**Looking through crystals that contain scandium for the target mean nearest-neighbour distance**

Task: among 16 crystals that contain scandium, locate one whose mean nearest-neighbour distance lies within 0.0200 Å of 2.2922 Å. Each candidate gets its own r2SCAN calculation in VASP.

The mean atomic mass is already known for every candidate:

| candidate | mean atomic mass (u) |
|---|---|
| Sc4MnZnSe8 (F-43m) | 67 |
| LaYSc2O6 (Cm) | 41 |
| ScTaCd2O6 (P4/mmm) | 55 |
| ScNi2 (cubic Laves) | 54 |
| YScIn2N4 (I-4m2) | 52 |
| Sc5GaN6 (P-6m2) | 32 |
| ScAlIn2N4 (R3m) | 45 |
| YSc2InN4 (P2/m) | 44 |
| Sc3Al3Ga2N8 (Cmm2) | 29 |
| Sc2InN3 (I4/mmm) | 41 |
| YSc2AlN4 (Cmmm) | 33 |
| KScNb2O6 (Amm2) | 37 |
| Sc3InO (Pm-3m) | 53 |
| Sc5GaP6 (P4/mmm) | 40 |
| YSc3Al2N6 (P3m1) | 30 |
| Sc3SnC (Pm-3m) | 53 |

For crystals that contain scandium, earlier results link a higher mean atomic mass to a larger mean nearest-neighbour distance in most cases. That guides which candidate comes next.

Sc5GaN6 goes first, with a mean nearest-neighbour distance of 2.1255 Å. That is too low, so we move to a crystal with a higher mean atomic mass: LaYSc2O6, at 41 u. It gives 2.1109 Å. LaYSc2O6 goes the wrong way despite its mean atomic mass. The mean atomic mass alone does not decide the outcome, and the search goes on. We need a higher value and turn to YScIn2N4, with a higher mean atomic mass of 52 u. It returns 2.2792 Å. That matches 2.2922 Å, and the search ends with this crystal after three runs.